Using r2SCAN+rVV10 in VASP, we calculate the mean nearest-neighbour distance of candidates from a set of 9 crystals of three elements, one at a time, until one lies within 0.0400 Å of 2.1303 Å. We already know the mean atomic mass of all candidates. Here it is:

```
candidate         structure  mean atomic mass (u)
GaBN2                  P3m1                 27.14
KTaS3      cubic perovskite                 63.25
HgPbS2                 P3m1                117.98
CdSnSe2               P-6m2                 97.27
Ge2TeSe              Pmn2_1                 87.96
AlCuAg2               I-4m2                 76.57
TiAlRu2             Heusler                 69.25
ReMo3S8                Pmm2                 60.88
Si2SnO6                  C2                 30.10
```

Among crystals of three elements, a higher mean atomic mass mostly goes with a larger mean nearest-neighbour distance, according to earlier results. That helps us decide which candidate to try. The first candidate is Si2SnO6, and its mean nearest-neighbour distance comes out as 1.6533 Å. We are below the target. The next crystal, KTaS3, has a higher mean atomic mass (63.25 u) and gives 2.6144 Å. Too high. We pick ReMo3S8, whose mean atomic mass is lower at 60.88 u, and obtain 2.3936 Å. The search stops here with no hit. Judging from the results and the selection rule, the mean atomic mass of the wanted crystal should lie between 30.10 u and 60.88 u, and no candidate left on the list has a mean atomic mass in that window. For reference, the nearest value came from ReMo3S8: 2.3936 Å.